### A search of crystals of space group P2 for a specified bulk modulus

We sought, among 11 crystals of space group P2, a crystal with a bulk modulus of 131.34 GPa to within 4.00 GPa. Candidates were calculated one after another with PET-MAD-S 1.6 using UPET 0.3.1.

Values of the formation energy from earlier calculations are collected for all candidates in the following table.

```
candidate     formation energy (eV/atom)
HfTiMoSi6                        −0.4376
ZrWGe4                           −0.1772
HfVMoSi6                         −0.3993
Si10GeSn5                         0.1329
ZrTiNb4Si12                      −0.5248
TaNbSi4                          −0.4983
ZrTaSi2Ge2                       −0.4122
TiVMoSi6                         −0.4673
Si4GeSn3                          0.1409
Ta2SiGe2PbC2                      0.3954
NbVMoSi6                         −0.4552
```

For crystals of space group P2, earlier results indicate that the bulk modulus is mostly lower where the formation energy is higher. The search made use of this relation.

The search started with HfTiMoSi6, whose bulk modulus comes out as 152.52 GPa. As the result exceeds the target, we turned to a crystal with a higher formation energy, namely ZrWGe4 (−0.1772 eV/atom), which yields 129.45 GPa. The result lies within the tolerance, and this crystal is therefore the one sought.